Goal: a volume per atom of 12.2 Å³ for InFeCo2 (Heusler), within 0.1 Å³, by adjusting the pressure. All runs use PBEsol in GPAW. The available settings are 0, 3, 6 and 9 GPa. I cannot run the calculation at any other value.

Starting at 0 GPa, I get 12.8 Å³. So far the result has been too high. Pressure lowers the volume per atom, which is why I chose 6 GPa for the next run. The result was 12.4 Å³. A straight line through the last two runs reaches the target at about 9.0 GPa. The nearest available setting is 9 GPa, which gives 12.2 Å³. The value is within the tolerance, which completes the search in three runs.